Goal: find the biaxial strain in the (001) plane at which the in-plane stress of Sc3InN4 (Cmmm) reaches -5.370 GPa, within 1.000 GPa. Calculations with PBEsol in VASP answer this. We can run at -2.4, -1.2, +1.2 and +2.4 %, nothing in between.

The first run, at +2.4 %, gives 9.947 GPa. More stretching needs more tensile stress. With the current value too high, that points to -1.2 %, which gives -5.583 GPa. Done. At -1.2 % the result is -5.583 GPa, within range of -5.370 GPa, after two runs.